We sought, among 11 crystals of space group P4mm, a crystal with an elastic constant C11 of 262 GPa to within 20 GPa. Candidates were calculated one after another with MACE-MPA-0 using MACE.

Values of the volume per atom from earlier calculations are collected for all candidates in the following table.

| candidate | volume per atom (Å³) |
|---|---|
| Fe3CoPt | 12.69 |
| TiTaNbIr9 | 14.99 |
| Sr2HfTiO6 | 13.38 |
| LaB5P | 11.90 |
| Al2CoNi | 12.40 |
| BaYCuRuO5 | 13.40 |
| Ag3Rh3Sb2 | 17.48 |
| Mn2AlGaIn2 | 18.04 |
| HfTiCN | 11.14 |
| ZrFeBC | 10.92 |
| Al2CoAg | 14.43 |

Earlier results establish a tendency within crystals of space group P4mm: those with a larger volume per atom mostly have a lower elastic constant C11. The candidates were chosen with this in mind.

The search started with Fe3CoPt, whose elastic constant C11 comes out as 287 GPa.

As the result exceeds the target, we turned to a crystal with a larger volume per atom, namely Sr2HfTiO6 (13.38 Å³), which yields 285 GPa.

Since the result is too high, BaYCuRuO5, whose volume per atom is larger at 13.40 Å³, was calculated next, giving 253 GPa.

This crystal thus satisfies the target of 262 GPa within the tolerance and is the one sought.